Which of the crystals of space group P4/mmm has the wanted effective electron mass

Let us find, among 14 crystals of space group P4/mmm, one whose effective electron mass is 0.50 mₑ within 0.02 mₑ. We calculate the candidates one by one with PBE in GPAW 26.7.0.

The table below lists the band gap of each candidate, known from earlier calculations.

```
candidate   band gap (eV)
SrMgCl4             3.142
YHF2                4.079
BaSrZr2O6           3.217
RbSnIBr2            0.326
BaCaHf2O6           3.590
Cs2GePbCl6          1.359
Li2BrCl             5.466
LiAgBrCl            1.061
Tl2ICl              1.932
CsPbBr2Cl           1.760
Mg2TiSnO6           0.976
Li6BiAs             0.490
CsSnICl2            0.497
BaHfAl2O6           2.060
```

Among crystals of space group P4/mmm, a larger band gap has mostly gone with a larger effective electron mass in earlier results, which tells us where to look.

Our first calculation is for Li6BiAs, and it gives an effective electron mass of 0.35 mₑ. Since the result is too low, Mg2TiSnO6 comes next. Its band gap of 0.976 eV is larger. The calculation gives 0.29 mₑ. So Mg2TiSnO6 did not behave as the rule of thumb predicts. The band gap does not tell the whole story, but we continue the search. Being below the target, the result points to a larger band gap. For CsPbBr2Cl (band gap 1.760 eV), the calculation gave 0.23 mₑ. The result for CsPbBr2Cl moved away from the target, against the rule of thumb. So the band gap is not all that counts here. Being below the target, the result points to a larger band gap. For SrMgCl4 (band gap 3.142 eV), the calculation gave 0.42 mₑ. A linear estimate from the last two results suggests a band gap of roughly 3.724 eV. We take BaCaHf2O6, whose band gap of 3.590 eV is nearest, and get 0.49 mₑ. That matches the target of 0.50 mₑ, so the search ends with this crystal.